Target: a defect formation energy of -4.6 eV, within 0.2 eV, for one of 12 point defects in crystals that contain titanium. Calculations are done one at a time with MACE-MPA-0 in MACE 0.3.16.

Each candidate already has a calculated maximum shift of a host atom. These are:

```
candidate   crystal structure                                                           defect  max. shift of a host atom (Å)
TiPd5Si                P4/mmm                              Pd-on-Si antisite, cell of 28 atoms                          0.110
TiTaAlC                 P-3m1                       C vacancy (next to 6 Ti), cell of 31 atoms                          0.050
Hf3TiO8                 I-42m                                Ti interstitial, cell of 25 atoms                          0.348
Ba3Ti2TaO9             P4/mmm                                Ti interstitial, cell of 31 atoms                          0.412
TiSiC2                    R3m                               C-on-Si antisite, cell of 28 atoms                          0.382
Ti2N                 I4_1/amd                                 O interstitial, cell of 31 atoms                          0.038
Ti2TaNbC4                 R3m                              Ti-on-Nb antisite, cell of 32 atoms                          0.032
HfTi3O8                  C2/m                        O vacancy (site 3 of 3), cell of 35 atoms                          0.314
Ti2NiPtSi2             Pmc2_1                       Si vacancy (site 2 of 2), cell of 23 atoms                          0.146
TiTaMo2Si8               C222                                 H interstitial, cell of 25 atoms                          0.233
TiTa4Al18W               Cmmm  Al vacancy (next to 8 Al, 2 Ta, 1 Ti and 1 W), cell of 47 atoms                          0.132
ZrTiPt2Sn2                R3m                              Pt-on-Zr antisite, cell of 24 atoms                          0.084
```

Guide for the choice: in earlier results for point defects in crystals that contain titanium, maximum shift of a host atom and defect formation energy mostly rise together.

1. For the Ti interstitial in Hf3TiO8, taken first, the defect formation energy is 1.9 eV.
2. The result is above target. Next comes the O interstitial in Ti2N, whose maximum shift of a host atom is smaller at 0.038 Å, and it gives -4.7 eV.

Close enough to -4.6 eV, so this crystal is the answer. Stopped after two runs.